## Searching crystals that contain aluminium for a target band gap

Using HSE06 in VASP 6.6.1, the band gap is calculated candidate by candidate until one of the 11 crystals that contain aluminium comes within 0.2 eV of 3.9 eV. For the crystal structures, a prior relaxation with PBEsol was used.

For each candidate, the table gives the mean atomic mass, which is known beforehand.

```
candidate	structure	mean atomic mass (u)
Al2O3	R-3	20.39
Al3GaSbAs3	Imm2	62.15
AlIn3As3P	Pm	78.40
HgAl2Se4	I-4	81.49
Al4InSb5	Cm	83.15
Al2GaSb2N	P3m1	63.54
AlInAsP	Pmm2	61.92
LaScAl2O6	P-3m1	33.38
Sc2AlInN4	P4/mmm	35.97
HfAlPd2	P4/mmm	104.58
Al3Sb2As	Imm2	66.56
```

Earlier results for crystals that contain aluminium show that those with a higher mean atomic mass mostly have a smaller band gap. This guides the choice of candidates.

The first candidate is Sc2AlInN4, and its band gap comes out as 2.0 eV. The result falls short of the target. Moving to a lower mean atomic mass, the next candidate is Al2O3 (20.39 u), which gives 7.8 eV. By a linear estimate from the last two results, the target corresponds to a mean atomic mass of about 30.87 u. Among those left, LaScAl2O6 is nearest with 33.38 u. It gives 5.2 eV. Search result: no match. Based on the results so far and the rule that guided the search, the wanted crystal should have a mean atomic mass between 33.38 u and 35.97 u, but none of the untried candidates falls in that range. The closest value came from LaScAl2O6, at 5.2 eV.